## Matching a required volume per atom within a set of crystals that contain boron

Calculations with PBE in the unnamed plane-wave code are used to find, among 12 crystals that contain boron, one whose volume per atom equals 11.5 Å³ within 0.3 Å³. One candidate is calculated at a time. The candidates and their known mean atomic mass are as follows.

| candidate | mean atomic mass (u) |
|---|---|
| BP2 (P4/mmm) | 24.3 |
| SiBN2 (Pna2_1) | 16.7 |
| B3As2 (R-3m) | 36.5 |
| MgB2H8 (P4_2nm) | 4.9 |
| Si3B5 (P-4m2) | 17.3 |
| CaB3 (I4/mmm) | 18.1 |
| CrSiB3 (P-6m2) | 22.5 |
| TaZn2B3 (Pmmm) | 57.4 |
| Be3B2 (P-3m1) | 9.7 |
| BAs (P4_2/mnm) | 42.9 |
| HfSi2B2 (Pn-3m) | 51.3 |
| NaB5 (Immm) | 12.8 |

The choice of candidate is guided by earlier results for crystals that contain boron: where the mean atomic mass is higher, the volume per atom is mostly larger as well. HfSi2B2 is taken first. Its volume per atom comes out as 17.2 Å³. To bring the result down, a crystal with a lower mean atomic mass is chosen, namely CaB3 at 18.1 u, and it yields 12.0 Å³. On a straight line through the last two points, the target corresponds to a mean atomic mass of approximately 14.9 u. The nearest remaining crystal, SiBN2 (16.7 u), gives 10.0 Å³. Since the result is below target, Si3B5 is chosen for its higher mean atomic mass of 17.3 u. It gives 11.5 Å³. This crystal is the one that was sought, and the search ends here.